The aim is the strain along [010] under uniaxial stress at which AlGa3O6 (Cm) has a band gap of 2.399 eV, within 0.004 eV. Runs with PBE in VASP 6.6.1 are used to find it. Runs are available only at -1.6, -0.8, 0, +0.8 and +1.6 %.

A first calculation at -0.8 % yields 2.438 eV.

Too high, but the direction is not yet known, so the next run is at -1.6 %. It gives 2.458 eV.

A linear estimate points to roughly +0.76 %, so the next run is at the nearest setting, +0.8 %. It gives 2.396 eV.

This lies within the tolerance of the target, so the search ends.